# Selection among crystals that contain germanium by formation energy

Target: formation energy = -2.5935 eV/atom ± 0.0400 eV/atom. Candidates: 13 crystals that contain germanium. Method: PBE in CP2K, one candidate per run.

Earlier calculations give the following values of volume per atom for the candidates.

```
candidate     structure  volume per atom (Å³)
CaGaGeH            P3m1                18.204
HfNbGe4            F222                17.422
NiPtRu2Si3Ge         Pm                14.165
Zr2NbGeO8         P-4m2                11.390
CoPtSi2Ge2         R-3m                15.768
Li2MgGe2Sn          R3m                22.180
SiGe4Sn3          P-43m                27.919
ZrSiGe2            P3m1                25.546
SiGeSn2            C2/m                28.870
LaTiGe3        P6_3/mmc                20.977
GeSnN2             R-3m                13.522
TiCo6Si5Ge        P-6m2                11.963
Ni3Pd3SiGe2          Pm                13.788
```

Rule from earlier results, limited to crystals that contain germanium: a larger volume per atom mostly goes with a higher formation energy. This rule guides the choice. HfNbGe4 is calculated first. Its formation energy is -0.3784 eV/atom. Since the value lies above the target, Zr2NbGeO8 is chosen for its smaller volume per atom of 11.390 Å³. It yields -2.5736 eV/atom. This crystal is the one sought, and the search ends after two runs.